**Matching a wanted formation energy within crystals of space group P2_1**

Among 12 crystals of space group P2_1, one with a formation energy of -0.718 eV/atom, within 0.100 eV/atom, is sought. Candidates are calculated one at a time with SevenNet-0 in SevenNet. The table lists the mean nearest-neighbour distance of each candidate, as obtained in earlier calculations.

```
candidate  mean nearest-neighbour distance (Å)
CoIrSi2                                 2.3619
La2YAlO6                                2.0331
HfTiO4                                  1.9954
TiGeN2O                                 1.8128
GaFe2Sb                                 2.4734
NiRuGe2                                 2.4080
PdRuGe2                                 2.4908
ZrHfO4                                  2.0983
CoNiSiGe                                2.3665
CrMoSi2                                 2.4612
Cs2GaBSe6                               2.5028
CoRuSi2                                 2.3624
```

Earlier results for crystals of space group P2_1 show that a larger mean nearest-neighbour distance mostly goes with a higher formation energy. This guides the choice among the candidates.

For ZrHfO4, the first candidate, the formation energy is -3.486 eV/atom.

Since the value is too low, the search moves to a larger mean nearest-neighbour distance: Cs2GaBSe6 (2.5028 Å), giving -0.694 eV/atom.

This crystal meets the target -0.718 eV/atom within the tolerance and ends the search after two runs.